Question: which of 13 crystals of space group C2 reaches a formation energy of −1.0405 eV/atom, within 0.0800 eV/atom? I compute candidates one by one using r2SCAN in the unnamed plane-wave code.

The table below lists the volume per atom of every candidate, taken from earlier calculations.

\begin{tabular}{lr}
\hline
candidate & volume per atom (Å³) \\
\hline
Si3Ge3N8 & 10.4 \\
Ga2Ag2TeSe3 & 26.3 \\
Ti3TaSi6Ge2 & 14.5 \\
Au5Sn & 18.4 \\
CaMg5N4 & 12.9 \\
LaScSi2O7 & 12.8 \\
Sc4AlInN6 & 11.1 \\
ScInGe2O7 & 12.7 \\
Zn2Ge2SbP3 & 21.8 \\
Sn2Se3S & 31.7 \\
Hg6TeS5 & 27.4 \\
Li2Ga2Se3S & 22.5 \\
Al2Ag2SeS3 & 22.0 \\
\hline
\end{tabular}

Guide for the choice: in earlier results for crystals of space group C2, crystals with a larger volume per atom have mostly had a higher formation energy.

1. First, Ga2Ag2TeSe3: −0.4830 eV/atom.
2. The result is above the target. Next is Li2Ga2Se3S, whose volume per atom is smaller at 22.5 Å³. It gives −1.0949 eV/atom.

This is the crystal I was looking for, so the search ends here.